For Sc3AlIn3N7 (Cm), which biaxial strain in the (001) plane brings the density to 6.046 g/cm³, give or take 0.010 g/cm³? We find out by running PBEsol in Quantum ESPRESSO. Calculations can be done at 0, +1, +2 and +3 % and at no other settings.

At 0 %, the first result is 6.309 g/cm³. So far the result is too high. We know that stretching a crystal usually lowers its density. That points us to +1 %, and this run gives 6.219 g/cm³. Drawing a straight line through the last two results, we expect the target at about +2.9 %. At +3 %, the nearest setting we can use, the result is 6.040 g/cm³. This lands close enough to 6.046 g/cm³, and we stop.